The task is to find which of 10 crystals that contain selenium has a formation energy of -1.4932 eV/atom, within 0.0500 eV/atom. The formation energy is calculated for one candidate at a time with SevenNet-0+D3(BJ) in SevenNet 0.13.0. The known mean atomic mass of the candidates is as follows.

| candidate | structure | mean atomic mass (u) |
|---|---|---|
| K3NaSe2O8 | P-3m1 | 30 |
| GaIn3Se2S2 | Pm | 80 |
| AlAuSe2 | Pmn2_1 | 95 |
| BaSeS | Cc | 83 |
| CdSe | wurtzite | 96 |
| Zn4TeSeS2 | P3m1 | 67 |
| Hg4Te3Se | P-43m | 158 |
| MgHg3Se4 | Pm | 118 |
| Sb2Se3 | C2/m | 96 |
| GaInSe2 | P-6m2 | 86 |

Earlier results for crystals that contain selenium show that those with a higher mean atomic mass mostly have a higher formation energy. The search uses this to choose the next candidate.

The first candidate is GaIn3Se2S2, with a formation energy of -0.5592 eV/atom. Since the value is above the target, a crystal with a lower mean atomic mass is chosen next. This is K3NaSe2O8, at 30 u, and it gives -1.5139 eV/atom. With this value inside the tolerance, the crystal is the one sought, and the workflow finishes after two runs.